We search for the biaxial strain in the (0001) plane that sets the density of states near the Fermi level of ZrHf (WC type) to 0.990 states/eV per atom within 0.004 states/eV per atom. Each run uses TPSS in Quantum ESPRESSO. Structural relaxation preceded these calculations and used r2SCAN. Calculations are available only at -4.5, -3, -1.5 and 0 %.

At 0 %, the first calculation yields 0.916 states/eV per atom. Starting from the end of the range gives a value that falls short of the target. All remaining settings lie on one side. The next choice is -3 %, giving 0.982 states/eV per atom. The direction is correct and the distance is not yet sufficient. A run at -4.5 % returns 1.000 states/eV per atom. No available setting meets the target. The neighbouring settings -4.5 % and -3 % bracket 0.990 states/eV per atom, but both miss the tolerance. -3 % comes closest and gives 0.982 states/eV per atom. A straight line between the two results crosses the target near -3.7 %.

The table below gives every run in chronological order.

```
strain (%)  DOS within 0.2 eV of the Fermi level (states/eV per atom)
0                                                               0.916
-3                                                              0.982
-4.5                                                            1.000
```